Finding the share of N replaced by As that gives ScAlIn4N6 (P3m1) a chosen lattice parameter a

Our task is to find the share of N replaced by As at which ScAlIn4N6 (P3m1) has a lattice parameter a of 4.234 Å, within 0.040 Å. Calculations with r2SCAN, run in the unnamed code, will answer it. We can carry out runs at 0, 33.3, 66.7, 83.3 and 100 % and at no other settings.

At 33.3 %, the starting point, the result is 3.661 Å. The value is too low, but from one run we cannot tell the direction. So we try 0 %, which gives 3.464 Å. That step moved us away from the target. We therefore try 83.3 %, on the other side, and obtain 4.138 Å. A straight line through the last two runs reaches the target at about 95 %. The nearest setting available is 100 %, which gives 4.259 Å. The search is finished, since this value is close enough to 4.234 Å. It took four runs.